For BaPbNCl (Pmm2), we want the pressure at which its density equals 6.998 g/cm³ within 0.040 g/cm³. Runs with vdW-DF3-opt1 in Quantum ESPRESSO settle this. Calculations were possible only at 0, 1.5, 3, 4.5 and 6 GPa.

At 0 GPa, the first calculation gives 6.168 g/cm³.
The value so far is too low. Since pressure raises the density, the next setting should lie on the side that corrects this, so we try 1.5 GPa, which gives 6.403 g/cm³.
A linear estimate from the last two runs puts the target near 5.3 GPa, so we run at 6 GPa, the closest setting available, and get 6.970 g/cm³.
With this result inside the tolerance, we can stop the search.